The task is to find which of 10 crystals that contain sulfur has an elastic constant C33 of 34.15 GPa, to within 3.00 GPa. The elastic constant C33 is calculated for one candidate at a time with r2SCAN+D3(BJ)-ATM in the unnamed code.

The formation energy of each candidate is known from earlier calculations and is listed below.

| candidate | structure | formation energy (eV/atom) |
|---|---|---|
| Mg2SeS | P-4m2 | −1.58 |
| Zn2SeS | P-4m2 | −0.92 |
| In2TeS | P3m1 | −0.56 |
| In2SeS | P3m1 | −0.70 |
| WMoSe2S2 | P-6m2 | −0.86 |
| GaS | R-3m | −0.83 |
| La3Te2S | I4/mmm | −2.02 |
| SnSeS | P3m1 | −0.50 |
| GeSeS | P3m1 | −0.24 |
| In4TeSeS2 | P3m1 | −0.62 |

In crystals that contain sulfur, earlier calculations show the elastic constant C33 tending to be lower when the formation energy is higher. Candidates are chosen with this in mind.

La3Te2S was calculated first and gives 122.17 GPa. Being too high, this points towards a higher formation energy. The candidate In2SeS, with a formation energy of −0.70 eV/atom, gives 29.46 GPa. The straight line through the two latest results meets the target at a formation energy of about −0.77 eV/atom. Among the remaining crystals GaS, with −0.83 eV/atom, is closest, and its result is 33.48 GPa. The result lies within tolerance of the target of 34.15 GPa, so the search closes with this crystal.